To find which of 15 crystals that contain phosphorus came to a density of 3.255 g/cm³, within 0.090 g/cm³, candidates were calculated singly in CP2K 2026.2 with PBE+D3.

The candidates are listed below with their known mean atomic mass.

```
candidate      structure  mean atomic mass (u)
Al3InP4            P-43m                 39.96
AlBP2             Pmn2_1                 24.93
GaAlP2             P-4m2                 39.66
AlBPN               P3m1                 20.69
In3As2P             Imm2                 87.55
AlGaPN              P3m1                 35.42
Mg2CdAsP           P-4m2                 53.38
Ba3Zn3P2TeO14       P321                 44.42
Ga6Sb5P               Cm                 88.18
Al4Sb2AsP             Pm                 57.17
Al4SbAs2P          P-42m                 51.31
Al5In2As5P2          R3m                 57.22
SiP2                Pa-3                 30.01
In2AsP                Cm                 83.88
Al2InAs2P             Cm                 58.27
```

Earlier results for crystals that contain phosphorus showed that those with a higher mean atomic mass mostly had a higher density, and this guided the choice of candidates.

The first candidate was Al2InAs2P, whose density came out as 4.037 g/cm³.

A candidate with a lower mean atomic mass was needed because the result was too high. GaAlP2, with 39.66 u, gave 3.201 g/cm³.

The crystal therefore met the requirement, and the search stopped here.